Which of 10 crystals of space group P-3m1 has an elastic constant C12 of 72.80 GPa, within 3.00 GPa? The elastic constant C12 was calculated for one candidate at a time with MACE-MPA-0 in MACE 0.3.16. For each candidate, the volume per atom has already been calculated. These values are collected below.

```
candidate	volume per atom (Å³)
MgCdS2	19.501
LaIn2BiO6	15.879
LuScGa2O6	11.742
Pb3SeS2	28.251
LuScAl2O6	10.966
Mg2GeO4	11.388
CuAu3Sn4	22.728
AlGaAg2O4	12.016
MgCdSe2	22.496
MgCdTe2	27.874
```

Within crystals of space group P-3m1, the volume per atom and the elastic constant C12 have mostly moved in opposite directions in earlier results, those with a larger volume per atom having a lower elastic constant C12. The next candidate is chosen accordingly. A first calculation on MgCdTe2 yields 40.42 GPa. To raise the result, a candidate with a smaller volume per atom is needed. MgCdSe2, at 22.496 Å³, gives 50.88 GPa. The last two results define a straight line. It reaches the target at a volume per atom of about 11.226 Å³. Among those left, Mg2GeO4 is closest, at 11.388 Å³, and gives 72.63 GPa. This is the crystal that was looked for, and the search concludes after three runs.